Below, the biaxial strain in the (001) plane is varied for Ge5Te4S (Cm) until its volume per atom lies within 0.1 Å³ of 27.4 Å³. The calculations were done in VASP with r2SCAN. Keep in mind that runs exist for -1.2, 0, +1.2 and +2.4 % only.

The first run, at 0 %, gives 26.6 Å³. We know that stretching a crystal usually gives it more volume. With the value too low, the next run uses +2.4 % and gives 27.4 Å³. With this result the target of 27.4 Å³ is met, and the search ends.